## Target volume per atom of SiC (R3m): scan over biaxial strain in the (0001) plane

Calculations with PET-MAD-S 1.6 in UPET were run for SiC (R3m) to find the biaxial strain in the (0001) plane giving a volume per atom of 10.05 Å³, within 0.03 Å³. Runs were limited to -1.6, -0.8, 0, +0.8 and +1.6 %, and the answer was sought among these settings only.

At 0 %, the first calculation gave 10.35 Å³.

The next setting followed from physics: stretching a crystal usually gives it more volume. As the value was too high, we ran -0.8 %, which gave 10.20 Å³.

From the last two runs, a linear estimate placed the target near -1.60 %. We used the closest available setting, -1.6 %, and obtained 10.06 Å³.

That result was close enough to 10.05 Å³, so the search stopped after three runs.